# Screening crystals of three elements for a target effective hole mass

Calculations with LDA+SOC in GPAW are used to identify which of 12 crystals of three elements has an effective hole mass of 0.36 mₑ, within 0.03 mₑ. The candidates are treated one at a time. Prior to these calculations, all structures were relaxed with PBEsol.

For each candidate, the band gap has been obtained in earlier calculations. These values are as follows.

| candidate | structure | band gap (eV) |
|---|---|---|
| GaInTe5 | I-4 | 0.666 |
| Ga3AsP2 | P3m1 | 1.026 |
| Mg3Te2S | P3m1 | 1.184 |
| ZrTiS4 | I-4 | 1.450 |
| Mg3TeSe2 | I-4m2 | 1.662 |
| AlGa2P3 | P3m1 | 1.426 |
| LiInO2 | I4_1/amd | 1.893 |
| GaAlP2 | P-4m2 | 1.432 |
| Ga2BP3 | P3m1 | 0.711 |
| RbAu3Se2 | P-3m1 | 0.816 |
| Zn3TeSe2 | I-4m2 | 0.620 |
| Al4As3P | Amm2 | 1.111 |

For crystals of three elements, earlier results indicate that the effective hole mass is mostly larger where the band gap is larger. The choice of the next candidate follows this.

Starting with Al4As3P, the calculation gives an effective hole mass of 0.24 mₑ. As the value falls short of the target, the next candidate is chosen with a larger band gap. This is Mg3Te2S (1.184 eV), which yields 0.36 mₑ. The search is complete, since this crystal meets the target, 0.36 mₑ.